The strain along [100] under uniaxial stress at which Pb6Te2SeS3 (C2/m) reaches a target mean nearest-neighbour distance

At which strain along [100] under uniaxial stress does the mean nearest-neighbour distance of Pb6Te2SeS3 (C2/m) come to 2.994 Å, within 0.001 Å? Calculations with PET-OMAD-S, run in UPET, are used to find out. Runs can be carried out at -1.6, -0.8, 0, +0.8 and +1.6 %, and nowhere in between.

A first run at 0 % yields 2.997 Å. At this stage the result is too high. It is known that stretching a crystal usually moves its atoms apart, so the search moved to -0.8 %, which gave 2.994 Å. This meets the target within the tolerance, so the search is complete after two runs.